At what biaxial strain in the (001) plane does the maximum atomic spin moment of Mn4Te3Se (P4mm) come to 3.59 μB, within 0.01 μB? Calculations with rev-vdW-DF2 in VASP 6.6.1 provide the answer. I could run the calculations only at the following settings: -1, -0.5, 0, +0.5 and +1 %.

At 0 %, the first calculation yielded 3.57 μB.

The value was too low. Since one run alone does not indicate the direction, a second run followed at +0.5 %, giving 3.59 μB.

This falls within the tolerance, and the search was complete.